Among 9 crystals of space group Pm, we looked for one with a Young's modulus of 62.23 GPa, allowing 6.00 GPa, and evaluated the candidates one by one with PBEsol in VASP. The volume per atom of every candidate is available from earlier calculations and is collected here.

| candidate | volume per atom (Å³) |
|---|---|
| CaY2Te3Se | 31.38 |
| Al4AsP3 | 21.05 |
| In4AsP3 | 26.05 |
| Mg3CdTe4 | 33.62 |
| Si2GeSnO8 | 9.28 |
| AlIn3N4 | 14.10 |
| Ga4AsP3 | 20.68 |
| PdPt2IrSi4 | 14.57 |
| YGaIn2N4 | 14.87 |

Earlier results for crystals of space group Pm show that those with a larger volume per atom mostly have a lower Young's modulus, which guides the choice among these candidates.

The first candidate is YGaIn2N4, whose Young's modulus comes out as 127.52 GPa. The result exceeds the target, so the next choice was Ga4AsP3, with its larger volume per atom of 20.68 Å³. It gives 124.30 GPa. Since the result is too high, we chose In4AsP3, whose volume per atom is larger at 26.05 Å³, and obtained 78.55 GPa. This is too high, so we turned to a crystal with a larger volume per atom: CaY2Te3Se, whose volume per atom is 31.38 Å³, gives 59.84 GPa. That is close enough to the target, 62.23 GPa, and the search ends with this crystal after four runs.